Adjustment of biaxial strain in the (001) plane to reach a specified minimum direct gap for PbS (rock salt)

For PbS (rock salt), the biaxial strain in the (001) plane yielding a minimum direct gap of 0.359 eV to within 0.010 eV is sought. PBE calculations with GPAW 26.7.0 are used for this purpose. Runs could be performed at -1.5, -0.75, 0, +0.75 and +1.5 % only.

At 0 %, a value of 0.431 eV is obtained.

This exceeds the target, and with only one run available the direction of change is unknown. A run at +1.5 % gives 0.506 eV.

From a straight line through the two most recent results, the target is expected at about -1.44 %. At -1.5 %, the nearest available setting, 0.329 eV is obtained.

The target is estimated at roughly -0.99 % by a straight line through the last two points. The calculation is performed at the nearest available setting, -0.75 %, giving 0.384 eV.

No setting meets the tolerance. The neighbouring settings -1.5 % and -0.75 % give results either side of the target of 0.359 eV, but neither lies close enough. The nearer is -0.75 %, with 0.384 eV, and a straight line between the two results reaches 0.359 eV at about -1.09 %.